**Screening crystals of space group Cmc2_1 for a target minimum direct gap**

Here is how I searched 9 crystals of space group Cmc2_1 for a minimum direct gap of 0.6 eV, within 0.1 eV. The runs used PBE in GPAW, one candidate at a time. I didn't relax the structures with the method used here. They had been relaxed with rev-vdW-DF2 beforehand.

Each candidate's mean atomic mass was already available:

| candidate | mean atomic mass (u) |
|---|---|
| Sn2SbS2I3 | 100 |
| SnO | 67 |
| HfGeTe4 | 127 |
| GeSnO2 | 56 |
| ZrGeTe4 | 112 |
| MgGeO2 | 32 |
| Sn2SbS2Br3 | 83 |
| Sn2SbS2Cl3 | 66 |
| ZnGeO2 | 43 |

For crystals of space group Cmc2_1, earlier results show a clear trend. A higher mean atomic mass usually means a smaller minimum direct gap. So I picked candidates with that in mind.

I started with SnO, which gave 1.6 eV. That is too high, so I picked a crystal with a higher mean atomic mass: ZrGeTe4, at 112 u. It gave 0.3 eV. Drawing a straight line through the last two points gives a mean atomic mass of roughly 102 u. Sn2SbS2I3, at 100 u, is the nearest one left. It gave 0.7 eV. That matches 0.6 eV within the tolerance. This is the one. It took three runs.